**Search among crystals of space group P1 for a crystal with a given longitudinal speed of sound**

I want to find, among 11 crystals of space group P1, one with a longitudinal speed of sound of 6.451 km/s, within 0.200 km/s. I compute the candidates one after another with SevenNet-l3i5 in SevenNet 0.13.0. Before starting, I collect the known mean nearest-neighbour distance of each candidate from earlier calculations in a table.

```
candidate      mean nearest-neighbour distance (Å)
TaSbO5                                        1.95
La9Pd4Pt2                                     3.00
AlGa3TeSeS2                                   2.39
Ga2CuAgTe2SeS                                 2.45
Al2GaInSbN3                                   2.00
AlAgTeS                                       2.45
La9Pd2Pt4                                     2.99
ZrHf3O8                                       2.09
Li4AlGa3O8                                    1.87
ZnCu2GeTeSe3                                  2.45
Al2Ga4PN5                                     1.96
```

Among crystals of space group P1, a larger mean nearest-neighbour distance has mostly gone with a lower longitudinal speed of sound in earlier results. I let this guide my choice.

For the first candidate, AlGa3TeSeS2, the result is 3.384 km/s. The value is below the target. I move to Li4AlGa3O8, whose mean nearest-neighbour distance is smaller (1.87 Å), and obtain 6.331 km/s. The calculation for Li4AlGa3O8 gives 6.331 km/s, which meets the target of 6.451 km/s. The search is finished after two runs.